Problem: at which biaxial strain in the (111) plane does the strain normal to the plane of LuH2 (fluorite) reach −0.183 %, within 0.040 %? Calculations with PBE in CP2K answer this. The set of settings for which results can be obtained is limited to -1, -0.5, +0.5 and +1 %.

At +1 %, the first run yields −0.403 %. The last result is too low, and a crystal that is stretched in a plane usually gets thinner across it. Accordingly, +0.5 % is tried next. It yields −0.202 %. The tolerance is met, so no further run is needed.